Search over biaxial strain in the (0001) plane for a wanted strain normal to the plane of CoNi2Cu2 (R3m)

The aim of this search is to find the biaxial strain in the (0001) plane at which the strain normal to the plane of CoNi2Cu2 (R3m) reaches 0.513 %, within 0.090 %. Each setting is checked by a calculation with PBEsol in the unnamed code. Runs are possible only at the following settings: -1.5, -0.75, +0.75 and +1.5 %.

The first run, at +0.75 %, gives -0.469 %.

The value obtained so far is too low. Because a crystal that is stretched in a plane usually gets thinner across it, the search moves to -0.75 %, which gives 0.478 %.

The value is close enough to the target, and the workflow ends the search at this point.